The goal is a density of 7.8 g/cm³, within 0.2 g/cm³. The candidates are 12 crystals of space group I4/mmm that contain sulfur. We compute them one by one using PBE in VASP.

Before any run, we have the mean atomic mass of each candidate. It is listed below.

```
candidate  mean atomic mass (u)
Cd2SnS3                    73.3
Ga2AgS4                    53.7
NaAgS                      54.3
In2AgS4                    66.5
Pb5Te4S                   157.8
In2TeS2                    84.3
SnPb4S5                   110.8
Al2AgS4                    41.4
Sc2VS4Cl2                  37.8
TlCo2S2                    77.3
SnPb2S3                   104.9
Zn2SnS3                    57.6
```

For crystals of space group I4/mmm that contain sulfur, a higher mean atomic mass mostly goes with a higher density. That is what earlier results show. So it guides which candidate we pick.

Take TlCo2S2 first. It gives 7.0 g/cm³. The value is below the target. Next comes a crystal with a higher mean atomic mass: In2TeS2, at 84.3 u. Its result is 5.7 g/cm³. The rule of thumb fails for In2TeS2. Its result is further from the target. The mean atomic mass is only part of the picture. We fell short. So we pick SnPb2S3, which has a higher mean atomic mass of 104.9 u. The result is 6.6 g/cm³. That is too low. So we want a crystal whose mean atomic mass is higher. We take SnPb4S5, with a mean atomic mass of 110.8 u. It gives 6.9 g/cm³. We fell short. So we pick Pb5Te4S, which has a higher mean atomic mass of 157.8 u. The result is 7.7 g/cm³. That is close enough to the target. This crystal is the one, and it took five runs to find.